Candidates are taken from 10 crystals of space group R3m and calculated one by one with CP2K at the LDA level, until one has a volume per atom within 0.200 Å³ of 26.082 Å³.

The candidates and their known mean atomic mass:

\begin{tabular}{lr}
\hline
candidate & mean atomic mass (u) \\
\hline
YSc3AlN5 & 32.1 \\
ZnCdTeSe & 96.1 \\
Cd2SnPb2Se5 & 115.3 \\
ScCuAsCl & 54.7 \\
Al2Ga5Sb4P3 & 70.2 \\
In5As2P2N & 80.0 \\
Ga4SbAs2P & 72.7 \\
Al3GaAs3P & 50.8 \\
Ga6InSb5P2 & 86.0 \\
InS & 73.4 \\
\hline
\end{tabular}

The choice of the next candidate follows a trend seen in earlier results for crystals of space group R3m: a higher mean atomic mass mostly comes with a larger volume per atom. Candidate 1: InS, result 24.971 Å³. The value is too low. In5As2P2N, whose mean atomic mass is higher at 80.0 u, is calculated next and gives 23.902 Å³. In5As2P2N does not follow the rule of thumb: its result lies further from the target. Mean atomic mass alone does not determine the outcome. Since the value is below the target, ZnCdTeSe is chosen for its higher mean atomic mass (96.1 u). Result: 27.406 Å³. A straight line through the last two results puts the target at a mean atomic mass of about 90.0 u. Of the candidates left, Ga6InSb5P2 comes nearest, at 86.0 u, and it gives 26.211 Å³. The result matches 26.082 Å³, so this crystal is the one sought. The search ends after four runs.